The aim was to find, among 9 crystals of the WC type, a crystal with a Debye temperature of 520.8 K within 9.0 K. Calculations used PET-OMAD-S in UPET, one candidate after another.

For each candidate, the mean nearest-neighbour distance is known from earlier calculations, as shown in the following table.

```
candidate  mean nearest-neighbour distance (Å)
HfSe                                    2.6942
CuPt                                    2.6432
NbN                                     2.2172
NbP                                     2.5252
LiPd                                    2.6065
NbC                                     2.2571
TiSe                                    2.5686
ZrSe                                    2.7201
TaC                                     2.2564
```

The choice of candidates followed a trend from earlier results for crystals of the WC type. In these, the Debye temperature mostly falls as the mean nearest-neighbour distance rises.

For NbC, the first candidate, the Debye temperature is 565.3 K. The result exceeds the target. NbP, with its larger mean nearest-neighbour distance of 2.5252 Å, gives 518.2 K. This crystal meets the target of 520.8 K, and the search ends.